The question was at which biaxial strain in the (001) plane the minimum direct gap of InS (C2/m) reaches 1.52 eV, to within 0.01 eV. I've tried to answer it with PBE+D3(BJ) calculations in the unnamed code. We can run at -1, -0.5, 0, +0.5 and +1 %, but not at anything in between or beyond those.

I started at 0 %, which gave 1.41 eV. Since the result is below the target and one run says nothing about the direction, I ran a second calculation at -0.5 %, which came to 1.48 eV. Going by a straight line through the two most recent runs, the target should lie near -0.79 %. I used the nearest available setting, -1 %, which gave 1.54 eV. None of the available settings gets within the tolerance. The target of 1.52 eV sits between the results for -1 % and -0.5 %, adjacent settings, and the better of them is -1 % with 1.54 eV. A linear interpolation suggests the target would be reached at about -0.83 %.